**Setting the mean nearest-neighbour distance of YTaO4 (P2/c) by adjusting the biaxial strain in the (001) plane**

The aim of this search is to find the biaxial strain in the (001) plane at which the mean nearest-neighbour distance of YTaO4 (P2/c) reaches 1.955 Å, within 0.001 Å. The question is answered with LDA calculations in SIESTA 5.4.2. Runs can be carried out only at -2.25, -1.5, -0.75 and 0 %, so the answer has to be found among these settings.

Starting at -0.75 %, the calculation returns 1.959 Å.

So far the value is too high. Since stretching a crystal usually moves its atoms apart, the next setting should lie on the side that corrects this, and -1.5 % was chosen. It gave 1.955 Å. This is within the tolerance, and the search ends here after two runs.